## Finding the biaxial strain in the (0001) plane that gives Ti5C2N3 (R-3m) a chosen strain normal to the plane

The goal here is to find the biaxial strain in the (0001) plane at which Ti5C2N3 (R-3m) has a strain normal to the plane of -1.169 %, within 0.100 %. We answer this with PBEsol, using VASP. The runs can only be made at the following settings: -2, -1, +1 and +2 %.

At -1 %, the first run gives a value of 0.574 %.

To correct a value that is too high, we use the fact that a crystal that is stretched in a plane usually gets thinner across it. This leads to +2 %, and the run gives -1.102 %. Since this is close enough to -1.169 %, the search is complete.